## FePS3 (C2/m): in-plane stress against biaxial strain in the (001) plane

At which biaxial strain in the (001) plane does the in-plane stress of FePS3 (C2/m) reach −4.2 GPa, within 0.4 GPa? Calculations with rev-vdW-DF2 in VASP answer this. Runs are possible only at -2.4, -1.2, +1.2 and +2.4 %.

First run: +2.4 %. Result: 3.5 GPa. So far the value is too high. Since more stretching needs more tensile stress, we move to +1.2 %. The result is 1.8 GPa. A linear estimate from the last two runs gives about −3.0 %. The closest setting we can use is −2.4 %. The result is −4.0 GPa. That is close enough. The search took three runs.